Using CHGNet 0.3.0 in the chgnet package, we look for the strain along [001] under uniaxial stress at which the transverse strain of TiPtSi (half-Heusler) equals 0.25 % to within 0.05 %. Keep in mind that calculations are available only at -1, -0.5, +0.5 and +1 %, so the answer has to be one of these settings.

A first run at +1 % gives -0.49 %. So far the result is too low. Recall that a crystal that is stretched in one direction usually shrinks across it. Following that, we try -0.5 % next and obtain 0.27 %.

The target is met within the tolerance, and the search is complete. Interpolated between the runs we made, the setting for exactly 0.25 % is about -0.461 %.